This search concerns 15 crystals that contain platinum, of which one with a volume per atom within 0.60 Å³ of 15.03 Å³ is to be found. Each candidate is evaluated separately in VASP with r2SCAN.

The mean atomic mass is known for all candidates, as shown in the table.

| candidate | structure | mean atomic mass (u) |
|---|---|---|
| HfPt2TeSe3S2 | Cm | 110.81 |
| TiAu7Pt | Imm2 | 180.19 |
| Na2PtH4 | I4/mmm | 35.01 |
| BaPt | NiAs type | 166.21 |
| La3Pt3Bi4 | I-43d | 183.79 |
| MnPtSb | P4_2/mmc | 123.93 |
| NiPdPt2Si4 | Pm | 83.45 |
| ZrPtAs2Cl2 | P2/m | 84.51 |
| Ni7PtSi8 | Cm | 51.91 |
| BaPtGe | P2_13 | 135.01 |
| Ni6PtSn | P4/mmm | 83.24 |
| Zn2GaPt | F-43m | 98.89 |
| Hg2PdPt3Te6 | P-3m1 | 154.87 |
| CoPd2PtSi4 | Pm | 72.40 |
| PtIrSiGe | Pmn2_1 | 122.00 |

Earlier results for crystals that contain platinum show that those with a higher mean atomic mass mostly have a larger volume per atom. This is used to guide the choice of candidates.

Hg2PdPt3Te6 was calculated first and yielded 25.32 Å³.

As the last result is too high, Ni6PtSn, with a lower mean atomic mass (83.24 u), was calculated next and gave 12.24 Å³.

A straight line through the last two results put the target at a mean atomic mass of about 98.52 u. Of the remaining candidates, Zn2GaPt came nearest (98.89 u) and gave 14.49 Å³.

The target of 15.03 Å³ is thereby met within the tolerance, and this crystal is identified as the one sought.